**Which pressure gives Hf2TiMoO8 (Pmm2) the density I want**

To find the pressure at which the density of Hf2TiMoO8 (Pmm2) comes to 8.90 g/cm³, give or take 0.03 g/cm³, I did a series of r2SCAN runs in VASP. I have 0, 4, 8 and 16 GPa to choose from when setting up runs, and nothing in between.

First run: 0 GPa, result 8.34 g/cm³. The result so far is too low. Since pressure raises the density, I moved to 4 GPa, which gives 8.50 g/cm³. A straight line through the last two runs reaches the target at about 14.0 GPa. The nearest setting available is 16 GPa, which gives 8.92 g/cm³. That is close enough to 8.90 g/cm³, so I ended the search here.